We ask which of 13 crystals that contain phosphorus has a maximum zone-centre phonon frequency without LO shift of 810.9 cm⁻¹, within 10.0 cm⁻¹. We compute the maximum zone-centre phonon frequency without LO shift for one candidate at a time with LDA in CP2K. The following table gives the known mean atomic mass for all candidates.

| candidate | structure | mean atomic mass (u) |
|---|---|---|
| AlBSbP | P3m1 | 48 |
| AlAsPN | R3m | 37 |
| B4AsP3 | R3m | 26 |
| InBP2 | P-4m2 | 47 |
| Al4AsP3 | P3m1 | 34 |
| Al4As3P | Amm2 | 45 |
| Cd2PI | P3m1 | 96 |
| ZrP | rock salt | 61 |
| GaIn3As2P2 | Pmm2 | 78 |
| Ga2InBi2P | I-4m2 | 117 |
| Ga2InAs2P | I-4m2 | 73 |
| AlInP2 | R3m | 51 |
| In2PBr | R3m | 85 |

In earlier results for crystals that contain phosphorus, a higher mean atomic mass usually accompanies a lower maximum zone-centre phonon frequency without LO shift. Candidates are chosen with this in mind.

1. We start with ZrP, which gives 340.7 cm⁻¹.
2. The value lies below the target, so we move to a lower mean atomic mass. B4AsP3 has 26 u and gives 816.9 cm⁻¹.

It matches 810.9 cm⁻¹ within the tolerance. The search ends after two runs.